I look for a band gap of 1.201 eV, within 0.050 eV, among 9 crystals of space group R3m. Each candidate is calculated separately with HSE03 in VASP 6.6.1. I relaxed all crystal structures with r2SCAN before these calculations.

The table gives the known mean atomic mass of every candidate.

```
candidate     mean atomic mass (u)
Al3In2Sb2As3                    78
AlGaIn2As4                      78
AlGaIn2P4                       56
In5As4P                         90
ScSbO3                          43
ZnPbTeS                        108
AlGaIn2Sb4                     102
Al5Sb2P3                        47
Hg2TeSe                        152
```

Previous results for crystals of space group R3m link mean atomic mass and band gap. Those with a higher mean atomic mass mostly have a smaller band gap, and I choose on that basis. I begin with ScSbO3 and get a band gap of 4.433 eV. The result is above the target, so the next pick has a higher mean atomic mass. That is ZnPbTeS, with 108 u, and it gives 1.194 eV. So this is the one, and I stop here.